The aim is to find, among 15 crystals that contain germanium, one with a band gap of 4.39 eV, to within 0.20 eV. The band gap is calculated with mBJ in VASP, one candidate at a time. Before the calculations, the structures were relaxed using PBE. Known values of mean atomic mass for all candidates are as follows.

| candidate | structure | mean atomic mass (u) |
|---|---|---|
| Si2GeSnO8 | C2 | 31.29 |
| Hf2SiGeO8 | I-4 | 48.81 |
| Sc2GeTe3S | Imm2 | 82.49 |
| TiZn2GeO6 | R3 | 34.73 |
| MgGeSn2O6 | R3 | 43.03 |
| SiGe3O8 | Pmmm | 31.16 |
| ZrHf2GeO8 | Cm | 54.07 |
| SiGe | Pmm2 | 50.36 |
| Ge3SnS4 | Cmmm | 58.10 |
| Si3Ge2C3 | Cmm2 | 33.19 |
| Ge2SiN4 | Cc | 32.77 |
| Ge2BiSbSe5 | Cm | 96.76 |
| GeSn2S3 | P-3m1 | 67.70 |
| SiGeO4 | P2_1/c | 27.45 |
| GeSe | R3m | 75.80 |

Earlier results suggest that, within crystals that contain germanium, the band gap is mostly smaller where the mean atomic mass is higher. This informs the next choice.

The first candidate is Ge3SnS4, with a band gap of 0.00 eV. As the value is below the target, SiGeO4 is chosen next for its lower mean atomic mass of 27.45 u. It yields 4.52 eV. This crystal is the one sought, and the search ends.